## Search for a target formation energy among crystals of space group Amm2

Among 12 crystals of space group Amm2, one with a formation energy of −3.18 eV/atom, to within 0.10 eV/atom, is sought. Each candidate is calculated in turn with PBE in the unnamed code.

Earlier calculations give the mean nearest-neighbour distance for every candidate, as listed below.

```
candidate     mean nearest-neighbour distance (Å)
Hf3TiO8                                    2.0032
VPb2SbO6                                   1.9378
Ba2Ca2TiRuO8                               2.1302
ZnCd3SeS3                                  2.4772
Mg5Zn3                                     2.9345
Sr2ZrTiO6                                  2.0714
Fe2CoNi                                    2.4780
Fe3CoNiPt                                  2.5283
Au4SiPbP4                                  2.3671
KLiAu2S2                                   2.5134
Pd4Pt2Si2Ge                                2.4699
SrY4PbO8                                   2.2871
```

Earlier data on crystals of space group Amm2 show that the formation energy is mostly higher where the mean nearest-neighbour distance is larger. This holds for crystals of space group Amm2 and directs the search.

The search starts with Mg5Zn3, which gives −0.04 eV/atom.

The target lies below this value, so SrY4PbO8, at a smaller mean nearest-neighbour distance of 2.2871 Å, is calculated next: −3.03 eV/atom.

Since the value is above the target, Sr2ZrTiO6 is chosen for its smaller mean nearest-neighbour distance of 2.0714 Å. Its result is −3.18 eV/atom.

This is the crystal sought. The search took three runs.